For GaAlP2 (P-4m2), the strain along [110] under uniaxial stress is sought at which the volume per atom equals 20.803 Å³ to within 0.009 Å³. The volume per atom is calculated with PBE using VASP. Only the settings -2.25, -1.5, -0.75 and 0 % were available for the calculations.

At -2.25 %, the result was 20.694 Å³. The present result is too low, and because stretching a crystal usually gives it more volume, the appropriate side of the range is clear. The next run, at -1.5 %, returned 20.750 Å³. The last two results, joined by a straight line, indicate roughly -0.79 %. At -0.75 %, the closest setting, the result was 20.807 Å³. This result falls within the accepted tolerance around the target of 20.803 Å³. No further setting was tested.